# Screening of crystals of three elements by band gap

Which of 13 crystals of three elements has a band gap of 1.846 eV, within 0.200 eV? The band gap is calculated with HSE03 in the unnamed plane-wave code for one candidate at a time. The geometries had been optimized with PBEsol prior to the calculations reported here. The mean atomic mass of each candidate is already known and is listed below.

```
candidate     structure  mean atomic mass (u)
Ga2SbP              R3m                  73.0
LuTlSe2            R-3m                 134.3
Si4SnC               P1                  40.5
ScInO3              R3c                  41.6
Zr4Sb4C          I4/mmm                  96.0
ScAl3O6              Cm                  22.2
Sc3InN4            C2/m                  38.2
GaRu3Ge2         P6/mmm                  86.4
TiPdSi     half-Heusler                  60.8
ZrSeO      half-Heusler                  62.1
NbBiO4             Cmmm                  61.0
CaSn3S4           Pm-3m                  65.6
BaMnSb2          I4/mmm                 108.9
```

Among crystals of three elements, a higher mean atomic mass mostly goes with a smaller value of band gap, according to earlier results. The search makes use of this.

1. The calculation for TiPdSi, taken first, yields 1.002 eV.
2. This result is too low, so the next candidate has a lower mean atomic mass: Si4SnC, with 40.5 u. It gives 0.430 eV.
3. With Si4SnC, the result moved away from the target. The mean atomic mass is therefore not all that counts, and further candidates are needed. To raise the value, the next candidate is ScAl3O6, with a lower mean atomic mass of 22.2 u. Its result is 5.983 eV.
4. The last two results, joined by a straight line, point to a mean atomic mass of about 35.8 u. Sc3InN4, with 38.2 u, is the closest remaining candidate and gives 1.874 eV.

This is the crystal that was looked for, and the search ends.